**Target shortest interatomic distance for Ge (diamond): a search over isotropic strain**

I search for the isotropic strain that brings the shortest interatomic distance of Ge (diamond) to 2.560 Å ± 0.005 Å, calculating with PBE in the unnamed plane-wave code. Available settings: -3, -2.5, -2, -1.5, -1, 0, +0.5, +1, +1.5, +2, +2.5 and +3 %. Calculations at other settings are not possible.

At -2 %, the result is 2.445 Å. So far the result is too low. Because stretching the lattice lengthens the bonds, the next run used +0.5 %. It gives 2.507 Å. The linear estimate from the last two runs is about +2.64 %. I run the closest setting, +2.5 %, and get 2.557 Å. This result lies within the tolerance of the target, and I stop after three runs.